At which strain along [001] under uniaxial stress does the mean nearest-neighbour distance of TaNi3 (Pmmn) come to 2.461 Å, within 0.003 Å? We answer this with PBEsol calculations in VASP 6.6.1. The available settings are limited to -3.6, -2.4, -1.2 and 0 %.

Run 1 at −1.2 % gives 2.487 Å. It is known that stretching a crystal usually moves its atoms apart. With the value too high, the next setting is −3.6 %, and it gives 2.455 Å. The results at −3.6 % and −1.2 % bracket the target. A run at −2.4 %, between the two, gives 2.471 Å. The search ends without a match. Between the neighbouring settings −3.6 % and −2.4 % the result crosses 2.461 Å, but neither falls within tolerance. −3.6 % comes closest, with 2.455 Å, and a straight line between the two gives about −3.2 %.